## Worked example: finding the biaxial strain in the (001) plane at which LuAlGa2O6 (Cm) reaches a chosen minimum direct gap

Let us find the biaxial strain in the (001) plane at which LuAlGa2O6 (Cm) reaches a minimum direct gap of 2.915 eV, to within 0.050 eV. We try settings one at a time, calculating each with VASP at the PBE level. For this exercise, a calculation can be done at -3, -1.5, 0, +1.5 and +3 %, but not in between or beyond these values.

Run one is at 0 % and yields 2.683 eV. Too low so far. To see which way the value moves, we make a second run at -1.5 %, which gives 2.916 eV. That is close enough to the target of 2.915 eV, and we can stop. For the record, interpolation between the runs puts exactly 2.915 eV at roughly -1.49 %.